Suppose we need a minimum direct gap of 0.4 eV, within 0.1 eV, and have 10 crystals that contain carbon to choose from. Using AM05 in VASP, we calculate the minimum direct gap of one candidate after another. Before these calculations, the structures had been relaxed with a different method, r2SCAN. We already have the mean atomic mass for all of them, as listed below.

| candidate | structure | mean atomic mass (u) |
|---|---|---|
| Si8Ge7C | C2 | 46.6 |
| CuCSN | P6_3mc | 30.4 |
| SnH5CI3N2 | Amm2 | 45.4 |
| GeC | zinc blende | 42.3 |
| GeC | wurtzite | 42.3 |
| CaCO3 | Pnma | 20.0 |
| Mg2ZnC3N6 | C2/m | 19.5 |
| SiC | R3m | 20.0 |
| Y2C3N6 | C2/m | 27.1 |
| SnAs2H5CI3 | Amm2 | 55.5 |

We can use a trend from earlier results: in crystals that contain carbon, a higher mean atomic mass usually comes with a smaller minimum direct gap. The first candidate is CuCSN, with a minimum direct gap of 2.4 eV. Since the value is too high, the next candidate has a higher mean atomic mass: Si8Ge7C with 46.6 u, giving 0.4 eV. That matches 0.4 eV closely enough, and we have found our crystal.